MACE-MPA-0 calculations in MACE locate the strain along [010] under uniaxial stress that gives TiSi (Pnma) a minimum optical phonon frequency of 139.9 cm⁻¹, within 0.5 cm⁻¹. The setup permits calculations at -1.5, 0, +1.5 and +3 % and at no other settings.

Starting at +3 %, the result is 143.7 cm⁻¹. The search opens at the extreme end of the range, and the result there is too high. That leaves settings on one side only. We run +1.5 % next and obtain 140.2 cm⁻¹. The result lies within the tolerance, which ends the search after two runs.